**Which biaxial strain in the (0001) plane gives the target mean nearest-neighbour distance for WS2 (P6_3/mmc)**

I wanted to find the biaxial strain in the (0001) plane at which WS2 (P6_3/mmc) had a mean nearest-neighbour distance of 2.401 Å, to within 0.002 Å, and ran PBE+D3(BJ) calculations in GPAW to find it. The calculations could only be run at -2.4, -1.2, 0, +1.2 and +2.4 %.

The starting point was +1.2 %, and the run there gave 2.415 Å. With the result too high, I used the fact that stretching a crystal usually moves its atoms apart to pick the side of the next step. 0 % gave 2.408 Å. Drawing a straight line through the last two results put the target at roughly −1.2 %, so I ran the closest available setting, −1.2 %. It gave 2.400 Å. Since that was close enough to 2.401 Å, no further runs were needed.